This entry determines, by calculations with MACE-MPA-0 in MACE, the strain along [1-100] under uniaxial stress that brings the volume per atom of Ni4Si3Ge (R3) to 11.618 Å³ within 0.006 Å³. Runs can be performed only at -1.2, 0, +1.2 and +2.4 %.

A first run at 0 % gives 11.653 Å³. It is known that stretching a crystal usually gives it more volume. With the current value too high, the appropriate next setting is therefore −1.2 %, giving 11.614 Å³. The result meets the target within the tolerance, and the search stops here, after two runs. By interpolation between runs, the setting for exactly 11.618 Å³ is roughly −1.08 %.